**Which biaxial strain in the (001) plane gives the wanted strain normal to the plane for SnS (Pnma)**

Target: a strain normal to the plane of 2.3 % for SnS (Pnma), within 0.2 %. I vary the biaxial strain in the (001) plane and calculate with r2SCAN, using VASP 6.6.1. Runs are possible at -1.6, -0.8, +0.8 and +1.6 % only.

At +0.8 % the result is -1.2 %. So far the result is too low. I know that a crystal that is stretched in a plane usually gets thinner across it. That points to -1.6 %, and there I got 2.4 %. That meets the target of 2.3 %, and I end the search.